I look for the biaxial strain in the (100) plane that gives ZrHfTi2O8 (C2/m) a volume per atom of 11.60 Å³, within 0.01 Å³. Method: SevenNet-0+D3(BJ), run in SevenNet. The available settings are -1, -0.5, 0, +0.5 and +1 %, and nothing in between.

I begin with 0 % and get 11.68 Å³. Current result: too high. Because stretching a crystal usually gives it more volume, the next setting is -0.5 %. It gives 11.64 Å³. From a straight line through the last two runs: about -1.00 %. Next run at -1 %, the closest I can use. Result: 11.60 Å³. That is within the tolerance, so I stop here.

For reference, I list the runs above in chronological order.

```
strain (%),volume per atom (Å³)
0,11.68
-0.5,11.64
-1,11.60
```